Adjustment of biaxial strain in the (001) plane to meet a mean nearest-neighbour distance specification for Ni8Si7Ge (Cm)

To find the biaxial strain in the (001) plane that brings the mean nearest-neighbour distance of Ni8Si7Ge (Cm) to 2.2668 Å (within 0.0005 Å), a series of r2SCAN calculations was run in the unnamed plane-wave code. Only the following settings can be checked: -1.6, -0.8, 0, +0.8 and +1.6 %.

A first calculation at +1.6 % returns 2.2776 Å. At this stage the value is too high. Given that stretching a crystal usually moves its atoms apart, +0.8 % is the setting to try. It returns 2.2749 Å.

On a linear estimate the target lies at about −1.60 %. Running at the nearest available setting, −1.6 %, yields 2.2671 Å. That is within tolerance of the target, so the search stops here.